Which of 11 crystals that contain lithium reaches a density of 7.898 g/cm³, within 0.200 g/cm³? We answer this with PBEsol in VASP, calculating one candidate at a time. The mean atomic mass is available in advance for every candidate and appears in the table below.

\begin{tabular}{lrr}
\hline
candidate & structure & mean atomic mass (u) \\
\hline
LiBO2 & I-42d & 12.44 \\
Li2La2Ti3O10 & I4/mmm & 35.02 \\
SrLi2TaNbO7 & Cmmm & 40.61 \\
Li4SiSnP4 & Amm2 & 29.85 \\
CaLi9Co2 & P6/mmm & 18.37 \\
LiNiCu2 & P4/mmm & 48.18 \\
Li2Ta3MnO8 & R3m & 52.83 \\
Li4Nb4S7O & Cm & 39.99 \\
Li2CoNiO4 & C2/m & 24.44 \\
Li2Mg4CoAu & R-3m & 45.88 \\
Li2Ta2SiGeO10 & C2 & 39.78 \\
\hline
\end{tabular}

In earlier results, crystals that contain lithium whose mean atomic mass is higher mostly show a density that is higher. The choice of candidates relies on this. For LiNiCu2, the first candidate, the calculation yields 7.240 g/cm³. To raise the value, the next candidate is Li2Ta3MnO8, with a higher mean atomic mass of 52.83 u. It gives 7.761 g/cm³. The result falls within the tolerance of the target, so this crystal is the one sought, found after two runs.